At which biaxial strain in the (0001) plane does the minimum direct gap of SiC (wurtzite) reach 3.812 eV, to within 0.020 eV? We answer this with PBE calculations in VASP. We can run the calculations at 0, +1, +2 and +3 %, and at no other settings.

The first run, at 0 %, gives 3.942 eV. Starting from an extreme setting gave a value that is too high. That leaves settings on one side only, and the next run, with +2 %, gives 3.680 eV.

From the last two runs, a linear estimate places the target at about +1.0 %. At +1 %, the nearest available setting, we obtain 3.812 eV. This is within the tolerance, so the search ends here.

All of the runs mentioned so far are collected below in the order they were made.

```
strain (%)	minimum direct gap (eV)
0	3.942
2	3.680
1	3.812
```